For Ta2O5 (C2/m), the biaxial strain in the (100) plane is sought at which the mean nearest-neighbour distance equals 1.897 Å to within 0.001 Å. The calculations use PBE in VASP. Runs may be made at -1, 0, +1 and +2 %. No other settings are possible.

The search begins at 0 %, with a result of 1.888 Å. The value obtained is too low. Physically, stretching a crystal usually moves its atoms apart. The search accordingly proceeds to +2 %, with a result of 1.897 Å. This agrees with the target of 1.897 Å within the tolerance. The search stops.